**Target mean nearest-neighbour distance among crystals of four elements**

Which of 14 crystals of four elements has a mean nearest-neighbour distance of 2.1198 Å, within 0.0300 Å? The mean nearest-neighbour distance is calculated with PBEsol in the unnamed code, one candidate at a time.

Already available for all candidates is the mean atomic mass:

| candidate | structure | mean atomic mass (u) |
|---|---|---|
| GaBAsN | P3m1 | 42 |
| In2CuPSe2 | I-4m2 | 80 |
| MgCoGeO4 | Imma | 31 |
| Mg3SnTe2S2 | P4/mmm | 64 |
| LaScGa2O6 | I-42m | 42 |
| Mg2ZnSe2S | Cmc2_1 | 51 |
| Hf2TiNbN4 | I-4m2 | 69 |
| ZnCd4Te4Se | R3m | 110 |
| AlGaSbP | P3m1 | 62 |
| Rb4MoPbCl12 | R-3m | 59 |
| LaBiTe2F2 | P3m1 | 107 |
| Li2HfWO6 | P4/m | 47 |
| TiVSn2S8 | C2/m | 49 |
| Al3PtRhRu | P4mm | 80 |

For crystals of four elements, earlier results link a higher mean atomic mass mostly to a larger mean nearest-neighbour distance. The next candidate is picked accordingly. The first run, for GaBAsN, gives 1.7984 Å. Too low. Next is Mg3SnTe2S2, whose mean atomic mass is higher (64 u). Result: 2.7489 Å. A straight line through the last two results puts the target at a mean atomic mass of about 49 u. Nearest among those left is TiVSn2S8 (49 u), which gives 2.4158 Å. Too high. Next is Li2HfWO6, whose mean atomic mass is lower (47 u). Result: 2.0143 Å. No remaining candidate lies in the required mean atomic mass window of 47 u to 49 u, which follows from the results and the rule that guided the search. The search therefore stops here, after four runs. Closest was Li2HfWO6, at 2.0143 Å.